### Screening crystals of two elements by Drude plasma energy

The question was which of 10 crystals of two elements has a Drude plasma energy of 8.899 eV, within 0.200 eV. The Drude plasma energy had to be calculated with PBE in VASP 6.6.1 for one candidate at a time. As a starting point, here are the Fermi velocities of the candidates from earlier calculations.

```json
[
  {"candidate": "VP (NiAs type)", "mean Fermi velocity (×10⁵ m/s)": 2.30},
  {"candidate": "TaRh3 (Cu3Au type)", "mean Fermi velocity (×10⁵ m/s)": 5.09},
  {"candidate": "Ni2Pd (Immm)", "mean Fermi velocity (×10⁵ m/s)": 2.35},
  {"candidate": "CoW3 (Cu3Au type)", "mean Fermi velocity (×10⁵ m/s)": 4.53},
  {"candidate": "LiAu3 (Cu3Au type)", "mean Fermi velocity (×10⁵ m/s)": 8.35},
  {"candidate": "TaMo (CsCl type)", "mean Fermi velocity (×10⁵ m/s)": 7.51},
  {"candidate": "TiS (P4/nmm)", "mean Fermi velocity (×10⁵ m/s)": 2.53},
  {"candidate": "Ag2O (CdI2 type)", "mean Fermi velocity (×10⁵ m/s)": 3.50},
  {"candidate": "Al3Cu (I4/mmm)", "mean Fermi velocity (×10⁵ m/s)": 12.79},
  {"candidate": "Al3Ag (P-6m2)", "mean Fermi velocity (×10⁵ m/s)": 10.68}
]
```

To choose the next candidate, I relied on earlier results for crystals of two elements: those with a higher Fermi velocity mostly show a higher Drude plasma energy. The search began with LiAu3, which gave 6.370 eV. To bring the value up, the next crystal needed a higher Fermi velocity. I took Al3Cu, with 12.79 ×10⁵ m/s, and the result was 10.371 eV. A linear estimate from the last two results gives a Fermi velocity of about 11.16 ×10⁵ m/s. The closest remaining candidate is Al3Ag, with 10.68 ×10⁵ m/s, which gave 8.795 eV. This crystal is therefore the one sought, found after three runs.